We want the pressure at which PtReSe4 (P3m1) has a volume per atom of 19.920 Å³, give or take 0.080 Å³. To find it we run rev-vdW-DF2 calculations with VASP. We're limited here, because the only settings available for a run are 0, 1.5, 3 and 4.5 GPa.

We start at 0 GPa, which gives 21.586 Å³. The value so far is too high, and since pressure lowers the volume per atom, the next setting to try is 1.5 GPa, which gives 20.860 Å³.

A straight line through the last two runs reaches the target at about 3.4 GPa. The nearest setting we can use is 3 GPa, and it gives 20.335 Å³. The linear estimate from the last two runs is about 4.2 GPa. We take 4.5 GPa, as close as we can get, which gives 19.911 Å³. That is close enough, and with four runs made the search is finished.